The question considered is which biaxial strain in the (11-20) plane brings the volume per atom of MgCdSn2O6 (R3) to 12.573 Å³, with a tolerance of 0.020 Å³. It is answered by PBE calculations in VASP. Results exist for the settings -1.5, -0.75, 0, +0.75 and +1.5 % only. Intermediate settings were not computed.

At +1.5 %, the initial calculation yields 12.817 Å³. As stretching a crystal usually gives it more volume, and the value obtained so far was too high, the search continued with 0 %. The result was 12.582 Å³. This value lies within the tolerance of the target, and the search stops after two runs.